Which of 9 bismuth-doped crystals that contain germanium has a substitution energy of 1.86 eV, within 0.10 eV? To answer this, the substitution energy is computed for each candidate in turn, with r2SCAN in VASP. Earlier calculations give the following values of distance to the site's neighbours for the candidates.

| candidate | crystal structure | defect | mean distance to neighbours (Å) |
|---|---|---|---|
| Si2Ge3C | P3m1 | Bi-doped, cell of 24 atoms | 2.6163 |
| Si9Ge | R3m | Bi-doped, cell of 40 atoms | 2.6199 |
| MgGeP2 | I-42d | Bi-doped, cell of 32 atoms | 2.6711 |
| GeSb2Te4 | R-3m | Bi-doped, cell of 28 atoms | 3.1227 |
| PdIrGe | P4/nmm | Bi-doped, cell of 24 atoms | 2.6747 |
| ZrGe3O8 | Immm | Bi-doped, cell of 24 atoms | 2.1562 |
| SiGe2 | I-4m2 | Bi-doped, cell of 30 atoms | 2.7047 |
| Si3Ge3N8 | R3 | Bi-doped, cell of 28 atoms | 2.1565 |
| Ge3Sn3TeSe5 | P3m1 | Bi-doped, cell of 36 atoms | 3.1395 |

Earlier results for bismuth-doped crystals that contain germanium show that a larger distance to the site's neighbours mostly goes with a lower substitution energy. This tendency guided the choice of candidates.

The search begins with Bi-doped GeSb2Te4, which gives -0.54 eV. This result is too low, so a crystal with a smaller distance to the site's neighbours is taken next: Bi-doped Si2Ge3C, with 2.6163 Å. It gives 2.00 eV. A straight line through the last two results puts the target at a distance to the site's neighbours of about 2.6442 Å. Of the remaining candidates, Bi-doped Si9Ge comes nearest, with 2.6199 Å, and gives 1.87 eV. This crystal is therefore the one sought.